Sought is the strain along [100] under uniaxial stress at which NbMnP (Pnma) has a transverse strain of -0.302 % (within 0.030 %). Calculations with PBEsol in VASP 6.6.1 are used for this. No settings other than -1, -0.5, +0.5 and +1 % are accessible for the runs.

The search is started at +0.5 %, where -0.153 % results.

Because a crystal that is stretched in one direction usually shrinks across it, a value that is too high indicates on which side the next setting should lie. The setting +1 % was taken and yielded -0.310 %. Since the tolerance is satisfied, the search stops at this point, after two runs.